Using the unnamed code with PBEsol, we calculate the maximum zone-centre phonon frequency without LO shift of one candidate at a time until one of the 14 crystals of space group C2/m comes within 30.0 cm⁻¹ of 675.4 cm⁻¹.

For each candidate, the volume per atom is known from previous calculations. We list these values first.

| candidate | volume per atom (Å³) |
|---|---|
| SrHfC4 | 13.41 |
| Ta2Br | 18.57 |
| Ca2LaTaO6 | 14.07 |
| BaMg2Hg3O6 | 15.89 |
| Ga3InN4 | 10.35 |
| Ca2Ti2MnO8 | 11.80 |
| Sr4TiSnO8 | 14.04 |
| Sc6As2S | 19.66 |
| Si4Ge | 20.52 |
| TiMo2SnS8 | 19.54 |
| Cs2BiSbTe4 | 38.87 |
| ZrNbO4 | 13.20 |
| Ta2I | 20.42 |
| K2WO4 | 18.15 |

Earlier results for crystals of space group C2/m show that those with a larger volume per atom mostly have a lower maximum zone-centre phonon frequency without LO shift. We use this to guide the choice.

We start with TiMo2SnS8. Its maximum zone-centre phonon frequency without LO shift is 384.1 cm⁻¹. Since we are below the target, we move to a smaller volume per atom. The candidate is Ca2LaTaO6 (14.07 Å³), and it gives 762.4 cm⁻¹. Drawing a straight line through the two latest results, we expect the target at a volume per atom of about 15.33 Å³. We take BaMg2Hg3O6, at 15.89 Å³, and obtain 667.8 cm⁻¹. That is within the tolerance, so this crystal is the one we wanted.